Using GFN1-xTB in tblite, I looked for the biaxial strain in the (010) plane that brings the volume per atom of Si2Ge7Sn3 (Cm) to 25.22 Å³, to within 0.05 Å³. I should say that runs are possible at -2, -1, 0, +1 and +2 % and at nothing in between.

I started at 0 %, which gave 25.67 Å³. The value so far is too high. Since stretching a crystal usually gives it more volume, the next setting belongs on the side that corrects this, so I tried −1 %, which gives 25.42 Å³.

A straight line through the last two runs reaches the target at about −1.8 %. The nearest setting available is −2 %, which gave 25.20 Å³. This result is close enough to 25.22 Å³, so no further runs are needed. The search took three runs in total.

The table below lists every run from the steps above, in the order they were done.

```
strain (%)  volume per atom (Å³)
0                          25.67
−1                         25.42
−2                         25.20
```